**Finding a crystal with the wanted ionisation energy among films with (100) faces**

Which of these 10 films with (100) faces has an ionisation energy of 6.78 eV, within 0.20 eV? I calculated the ionisation energy with PBE0@PBE in GPAW, one candidate at a time. I used structures that had already been relaxed with r2SCAN.

Earlier calculations already give the band gap for all candidates. Here they are:

```
candidate       crystal structure             film  band gap (eV)
Ag3PS4(100)                Pmn2_1           11.3 Å          3.638
SiGe(100)                    Ama2  3.9 Å, H-capped          3.485
K2HBrO(100)                P2_1/m           19.0 Å          5.698
SiGeO4(100)                  P2_1            4.3 Å          7.043
Si5Ge(100)                   Imm2  5.8 Å, H-capped          2.860
Cd2TeSe(100)               Pmn2_1            8.9 Å          2.940
HfO2(100)                    C2/m           18.9 Å          5.926
Al2GaInN4(100)                I-4           11.3 Å          2.093
GeO2(100)                  rutile            4.4 Å          5.200
CsCSN(100)                   Pnma            7.9 Å          5.761
```

In earlier results for films with (100) faces, the ionisation energy is mostly higher when the band gap is larger. This trend guides the choice.

I started with SiGe(100), which gives 5.72 eV.

Too low. I moved to GeO2(100), whose band gap is larger at 5.200 eV, and got 10.38 eV.

Drawing a straight line through the last two results points to a band gap near 3.875 eV. I ran Ag3PS4(100), with 3.638 eV, and got 6.80 eV.

This crystal fits the target within the tolerance, and I stopped the search after three runs.